Finding the biaxial strain in the (001) plane that gives LaNbO4 (C2/c) a target minimum direct gap

Question: at which biaxial strain in the (001) plane does the minimum direct gap of LaNbO4 (C2/c) come to 3.86 eV, within 0.02 eV? I answer it with PBEsol calculations in GPAW 26.7.0. I have no settings other than -1.5, 0, +1.5 and +3 % to work with.

The first run, at 0 %, gives 3.77 eV. Too low. One run does not show which way to go, so I try +1.5 %. It gives 3.86 eV. This is close enough to 3.86 eV. The search ends after two runs.